Adjustment of biaxial strain in the (001) plane to reach a specified volume per atom for LaSe (rock salt)

The biaxial strain in the (001) plane required for the volume per atom of LaSe (rock salt) to reach 27.48 Å³, within a tolerance of 0.04 Å³, is located by a series of PBEsol runs in the unnamed plane-wave code. Calculations were restricted to 0, +0.5, +1 and +1.5 %.

A value of 28.00 Å³ results from the initial calculation at +1.5 %. +0.5 % was tried next, because the value so far was too high and stretching a crystal usually gives it more volume. It gave 27.51 Å³. The result falls within the tolerance, and the search was terminated at this point.